Our task is to find a crystal. It should have a change in volume per atom of 1.12 %, within 0.20 %. The candidates are 16 point defects in crystals that contain antimony, and we calculate them one by one with PBE+D3(BJ) in VASP. For each candidate, the distance to the site's neighbours has been calculated before. These values are collected below.

```json
[
  {"candidate": "BiSbSe2I2", "crystal structure": "Pmn2_1", "defect": "As-doped, cell of 24 atoms", "mean distance to neighbours (Å)": 2.77},
  {"candidate": "ScSbTe2Se", "crystal structure": "Cm", "defect": "Ge-doped, cell of 30 atoms", "mean distance to neighbours (Å)": 3.20},
  {"candidate": "BiSb5Te6", "crystal structure": "P3m1", "defect": "I-doped, cell of 36 atoms", "mean distance to neighbours (Å)": 3.22},
  {"candidate": "In2BiSbTe6", "crystal structure": "Cm", "defect": "Cd-doped, cell of 30 atoms", "mean distance to neighbours (Å)": 3.01},
  {"candidate": "AlB2SbP2", "crystal structure": "P3m1", "defect": "Si-doped, cell of 24 atoms", "mean distance to neighbours (Å)": 2.03},
  {"candidate": "BiSb3Se6", "crystal structure": "R3m", "defect": "16.7% Br", "mean distance to neighbours (Å)": 2.97},
  {"candidate": "BiSbTe2S", "crystal structure": "R3m", "defect": "Pb-doped, cell of 35 atoms", "mean distance to neighbours (Å)": 3.06},
  {"candidate": "BiSb3Te3S3", "crystal structure": "R3m", "defect": "Pb-doped, cell of 30 atoms", "mean distance to neighbours (Å)": 2.95},
  {"candidate": "Sb2As2Te3Se3", "crystal structure": "R3m", "defect": "P-doped, cell of 30 atoms", "mean distance to neighbours (Å)": 2.75},
  {"candidate": "Sb4Te3Se3", "crystal structure": "P-1", "defect": "Cl-doped, cell of 30 atoms", "mean distance to neighbours (Å)": 3.13},
  {"candidate": "Bi3Sb3Te8Se", "crystal structure": "Cm", "defect": "As-doped, cell of 30 atoms", "mean distance to neighbours (Å)": 2.99},
  {"candidate": "BiSbTe3", "crystal structure": "R3m", "defect": "Ti-doped, cell of 35 atoms", "mean distance to neighbours (Å)": 2.85},
  {"candidate": "InSb3Te3Se3", "crystal structure": "R3m", "defect": "16.7% Sn", "mean distance to neighbours (Å)": 2.93},
  {"candidate": "TaSbSe2S2", "crystal structure": "P-6m2", "defect": "12.5% I", "mean distance to neighbours (Å)": 3.13},
  {"candidate": "Sb4SeS5", "crystal structure": "Cm", "defect": "Ti-doped, cell of 30 atoms", "mean distance to neighbours (Å)": 2.52},
  {"candidate": "BiSbSe2Br2", "crystal structure": "P2_1/m", "defect": "As-doped, cell of 24 atoms", "mean distance to neighbours (Å)": 2.73}
]
```

For point defects in crystals that contain antimony, a larger distance to the site's neighbours mostly goes with a larger change in volume per atom. Earlier results show this. It helps us pick the next candidate.

Let us begin with Si-doped AlB2SbP2. Its change in volume per atom is -3.65 %. The target is higher than this. We move to a crystal with a larger distance to the site's neighbours. That is As-doped BiSbSe2Br2, at 2.73 Å. The result is -0.81 %. A linear estimate from the last two results places the target near a distance to the site's neighbours of 3.21 Å. The closest remaining candidate is Ge-doped ScSbTe2Se, at 3.20 Å, giving 0.77 %. The result is below what we want. We turn to I-doped BiSb5Te6, which has a larger distance to the site's neighbours of 3.22 Å. Its calculation gives 1.15 %. That is a match. The crystal meets the target of 1.12 %, and the search ends after four runs.